The aim is to find the pressure for which Sr2TiSnO6 (I4/m) has a minimum direct gap of 5.125 eV, to within 0.020 eV. Calculations with GLLB-SC, carried out in GPAW 26.7.0, serve this purpose. The crystal structures used in these calculations had previously been relaxed with PBE. Only the settings 0, 2, 6 and 8 GPa are accessible to calculation.

A first calculation is carried out at 8 GPa and returns 5.422 eV. A result above the target at the outermost setting leaves only one direction open for the search. The calculation proceeds to 2 GPa, which gives 5.121 eV. The result is therefore close enough to the target of 5.125 eV, and the search ends after two runs. The exact target of 5.125 eV would, according to interpolation between the runs, be attained at about 2.08 GPa.